### Progress on finding the biaxial strain in the (110) plane that gives Pb2SeS (P4/mmm) the wanted in-plane stress

Using LDA in VASP, we searched for the biaxial strain in the (110) plane that brings the in-plane stress of Pb2SeS (P4/mmm) to 1.643 GPa, with a tolerance of 0.400 GPa. Our runs are restricted to -2.4, -1.2, +1.2 and +2.4 %, which means any answer must come from among these points.

The search opened with a run at −1.2 %, which gave −2.196 GPa.

Since more stretching needs more tensile stress, and the value found so far was too low, the search shifted to +1.2 %, where the result was 1.872 GPa.

Since this is within the tolerance, the search was complete.